### Finding the biaxial strain in the (001) plane that gives Fe2Co2NiPt (Amm2) a chosen density

Runs with EAM in LAMMPS are used to find the biaxial strain in the (001) plane that brings the density of Fe2Co2NiPt (Amm2) to 11.58 g/cm³, within 0.01 g/cm³. The choice is limited to -1, 0, +1 and +2 %, since runs are possible only there.

Starting at 0 %, the value is 11.62 g/cm³.

So far the result is too high, and stretching a crystal usually lowers its density. The search therefore continues with +1 %, giving 11.56 g/cm³. The neighbouring settings 0 % and +1 % bracket the target of 11.58 g/cm³, but neither result lies within the tolerance. The closest is +1 %, with 11.56 g/cm³. A straight line between the two results reaches the target at about +0.7 %.